The target was a lattice parameter a of 3.1999 Å for Mg2ZnO3 (P-3m1), within 0.0100 Å, reached by varying the share of Mg replaced by Cd. The calculations used MACE-MPA-0 in MACE. Runs were possible only at 0, 25, 50, 75 and 100 %.

The first run, at 25 %, gave 3.0816 Å. Since the result was too low and the direction was not yet known, a run at 75 % was added. It returned 3.1978 Å. The run at 75 % gave 3.1978 Å, which met the target of 3.1999 Å. In total, two runs were made.